# Finding the biaxial strain in its plane that gives TaS2 (single layer) a chosen film height

Calculations with MS2, run in GPAW 26.7.0, can tell us at which biaxial strain in its plane the film height of TaS2 (single layer) comes to 3.137 Å, within a tolerance of 0.004 Å. Only the following settings can be computed: -2, -1, 0, +1 and +2 %.

At +2 %, the starting point, the result is 3.075 Å. The first run already used a setting at one end of the available range, and its result came out too low. That leaves only settings on one side to try, so the next run uses 0 %. It gives 3.115 Å. A linear estimate from the last two runs puts the target near -1.1 %. The nearest setting we can use is -1 %, and it yields 3.136 Å. This is close enough to the target of 3.137 Å, so the search stops after three runs.